Looking for the right mean nearest-neighbour distance among crystals of four elements

Among 9 crystals of four elements, the aim is one with a mean nearest-neighbour distance of 3.313 Å, give or take 0.030 Å. The mean nearest-neighbour distance is calculated with PBE in VASP for one candidate after another. Already on hand for all candidates is the mean atomic mass, given below.

```
candidate           mean atomic mass (u)
MgZn3Cu2O6 (R3)                     37.0
Al2Ga3InAs6 (P3m1)                  69.0
MgTi2ZnO6 (R3)                      28.1
Ca2HfTeO6 (C2/m)                    48.2
GaIn3Sb2As2 (Cm)                   100.9
Nb2RuWO8 (P-1)                      49.9
SrCaZr2O6 (Cmmm)                    40.6
CsSrI2Cl (P4/mmm)                  102.0
InFeH2O4 (Pm)                       29.6
```

Previous results offer a hint for crystals of four elements: where the mean atomic mass is higher, the mean nearest-neighbour distance is mostly larger too. Starting with Al2Ga3InAs6, the calculation gives 2.495 Å. Since the value is below the target, CsSrI2Cl follows, its mean atomic mass of 102.0 u being higher. It returns 3.304 Å. That matches the target of 3.313 Å, so this crystal is the one sought.